Determination of the biaxial strain in the (0001) plane yielding a specified density for GeSb2Te4 (R-3m)

A density of 6.760 g/cm³, within 0.006 g/cm³, was sought for GeSb2Te4 (R-3m) by varying the biaxial strain in the (0001) plane. All runs were performed with PBEsol in VASP 6.6.1. Runs are restricted to the settings -1, -0.5, 0, +0.5 and +1 %.

At 0 %, the first calculation yielded 6.793 g/cm³.

The result up to this point was too high. This, together with the fact that stretching a crystal usually lowers its density, led to +0.5 % being calculated next, and 6.764 g/cm³ was obtained. The value agrees with the target of 6.760 g/cm³ within the tolerance, and the search was therefore stopped after two runs.